The task is to find, among 9 crystals that contain sulfur, a crystal whose longitudinal speed of sound is 4.315 km/s, with a tolerance of 0.080 km/s. Each candidate is calculated in turn using PET-OMat-S+D3(BJ) in UPET. The table below lists the volume per atom of each candidate, taken from earlier calculations.

```
candidate        structure  volume per atom (Å³)
Zn4Be2Cd3Hg3S12         Cm                  21.2
HfSO                 P2_13                  15.0
In5CuSe4S4            Cmm2                  25.8
Co2SbAsS2             P2_1                  15.0
Hg2SeS                  Cc                  27.7
Cd3TeSeS              P3m1                  29.4
Cd6Te4SeS               P3                  31.9
MgZn4Se4S              R3m                  22.6
Zn3TeS2               P3m1                  22.2
```

Within crystals that contain sulfur, earlier calculations suggest that a larger volume per atom usually comes with a lower longitudinal speed of sound. That tendency guides which candidate is tried next.

The first candidate is Hg2SeS, whose longitudinal speed of sound comes out as 2.948 km/s. As the result lies below the target, the next choice is Zn4Be2Cd3Hg3S12, with a smaller volume per atom of 21.2 Å³. It gives 4.284 km/s. This is the crystal that was sought, so the search stops after two runs.